We ask at which biaxial strain in the (100) plane the volume per atom of Hf2SiSnO8 (I-4m2) reaches 12.54 Å³, within 0.03 Å³, and answer with MACE-MPA-0+D3(BJ) calculations in MACE. Runs are available at 0, +1.5, +3 and +4.5 % and at no other setting.

The search begins at 0 %, which gives 12.11 Å³. The value so far is too low. Since stretching a crystal usually gives it more volume, the search moves to +1.5 %, which gives 12.31 Å³. The last two runs define a straight line that hits the target at about +3.2 %. We calculate at the nearest available setting, +3 %, which gives 12.53 Å³. This is within the tolerance, so the search ends.